The goal is the shear strain between [110] and [001] at which CsRbPb2Br6 (P4/mmm) has a mean nearest-neighbour distance of 3.168 Å, to within 0.001 Å. Runs use PBEsol in VASP. Settings available for runs: 0, +1.2, +2.4 and +3.6 %. Intermediate values are not covered.

At +2.4 %, the calculation gives 3.163 Å.

The result lies below the target. To find the direction, a second run at +1.2 % follows, giving 3.168 Å. This is within the tolerance, so the search ends.